Task: find the share of Zn replaced by Mg at which the volume per atom of ZnCN2 (I-42d) reaches 13.49 Å³, within 0.03 Å³. Calculations with HSE06 in VASP 6.6.1 answer this. Only the following settings are available for runs: 0, 25, 50, 75 and 100 %.

A first calculation at 25 % yields 13.62 Å³.
The value is above target. To find the direction, the next run is at 0 %: 13.48 Å³.
This is close enough to 13.49 Å³. The search is complete.
An interpolation between runs puts the exact value of 13.49 Å³ near 1.8 %.